The search looks among 13 crystals of space group P-3m1 for one with a density of 3.8 g/cm³, within 0.2 g/cm³. Each candidate is calculated in turn with r2SCAN in VASP 6.6.1. The table lists the candidates with their known mean atomic mass.

| candidate | mean atomic mass (u) |
|---|---|
| AlGaAg2O4 | 47.1 |
| Ba2SrV3O9 | 43.9 |
| MgPb2TeSe2 | 120.7 |
| CeCuSiH | 58.2 |
| Be2AlNi3 | 36.8 |
| AlCoCu2 | 53.3 |
| CaBe2As2 | 41.6 |
| Cr3NiBi4 | 131.3 |
| ScAlBN3 | 20.8 |
| ZrAl4C4 | 27.5 |
| NbMo2N3 | 54.5 |
| LiYCu2P2 | 47.5 |
| Ga3Ni2 | 65.3 |

Earlier results for crystals of space group P-3m1 suggest a rule. A higher mean atomic mass mostly comes with a higher density. Candidates were chosen with this in mind.

The search begins with AlCoCu2, which gives 7.2 g/cm³.

This exceeds the target. ScAlBN3 is chosen next, since its mean atomic mass of 20.8 u is lower. The result is 3.3 g/cm³.

From the last two results, a linear estimate gives a mean atomic mass of about 25.0 u. The next candidate is ZrAl4C4, with 27.5 u. It gives 3.9 g/cm³.

This crystal is therefore the one sought.